The aim is to find, among 11 films that contain selenium, a crystal whose ionisation energy is 4.8 eV to within 0.1 eV. Candidates are calculated one after another using PBEsol in Quantum ESPRESSO.

Values of the band gap, known from earlier calculations, are listed for all candidates below.

```
candidate          crystal structure    film  band gap (eV)
MgGeSe3(11-20)                   R3c   6.6 Å          1.215
Pb4SeS3(10-10)                  R-3m   3.6 Å          0.756
SnPb2Te2Se(11-20)              P-3m1   4.4 Å          0.990
SnPbTeSe(11-20)                  R3m   8.8 Å          0.717
InCuSe2(110)                   I-42d   4.1 Å          1.308
ZnCd3Se4(11-20)                 P3m1   4.2 Å          2.251
Pb5Se4S(110)                  I4/mmm   9.1 Å          0.675
PbSe(001)                  rock salt   9.2 Å          0.682
ZnAlAsSe(11-20)                  R3m   8.0 Å          1.733
CdPb2SeS2(10-10)               P-3m1  14.2 Å          0.776
BiSbSe3(100)                    Pnma  11.6 Å          0.896
```

In earlier results for films that contain selenium, the band gap and the ionisation energy mostly rise together, so that a larger band gap tends to accompany a higher ionisation energy. This informs the choice of candidate. The search starts with MgGeSe3(11-20), and the result is 5.9 eV. The result is too high, so a crystal with a smaller band gap is taken next: Pb5Se4S(110), with a band gap of 0.675 eV. It gives 4.4 eV. Drawing a straight line through the last two points gives a band gap of approximately 0.819 eV. Among the candidates not yet calculated, CdPb2SeS2(10-10) (0.776 eV) is nearest, and it gives 4.8 eV. With this result inside the tolerance, the crystal is identified and the search stops.